### Finding a crystal with a given Young's modulus among crystals of space group I-42d that contain sulfur

Here we search for a Young's modulus of 47 GPa, within 3 GPa, among 11 crystals of space group I-42d that contain sulfur. Candidates are calculated one at a time with MACE-MPA-0 in MACE.

Earlier calculations give the volume per atom of each candidate, listed in the table below.

```
candidate  volume per atom (Å³)
MgCdS2                   24.609
AgGaS2                   22.221
AlAgS2                   21.767
Al2CS                    15.078
ZrS2                     30.784
LiBS2                    14.862
ScAgS2                   24.741
LiGaS2                   20.584
CdZnS2                   22.974
GeS2                     25.342
Ga2SiS                   21.892
```

Earlier results tell us something useful here: among crystals of space group I-42d that contain sulfur, the Young's modulus is mostly lower when the volume per atom is larger. The choice of candidates follows this trend. Our first run is for Ga2SiS, which gives 71 GPa. Since we are above the target, we move to a larger volume per atom and try ScAgS2, with a volume per atom of 24.741 Å³. This gives 22 GPa. The last two results, joined by a straight line, point to a volume per atom of about 23.287 Å³. Among those left, CdZnS2 is closest at 22.974 Å³. It gives 62 GPa. A linear estimate gives a volume per atom of about 23.637 Å³ for the target. The nearest remaining candidate is MgCdS2 (24.609 Å³), which gives 45 GPa. That is close enough to the target of 47 GPa, so the search ends with this crystal after four runs.